**Sn2SeS3 (R-3m): determination of the share of Sn replaced by Ge that yields a target longitudinal speed of sound**

For Sn2SeS3 (R-3m), the share of Sn replaced by Ge is varied until the longitudinal speed of sound comes within 0.1 km/s of 4.4 km/s, with each setting calculated in UPET at the PET-OMAD-S level. The available settings are limited to 0, 25, 50, 75 and 100 %, and no runs are possible at other values.

A first calculation at 50 % yields 4.2 km/s. The value obtained so far lies below the target. To determine the direction in which to proceed, a run at 100 % is added, and 4.8 km/s is obtained. A linear estimate places the target at about 67 %. Since 75 % is the nearest setting available, the next run is made there, with a result of 4.4 km/s. With this result inside the tolerance, the search is complete after three runs.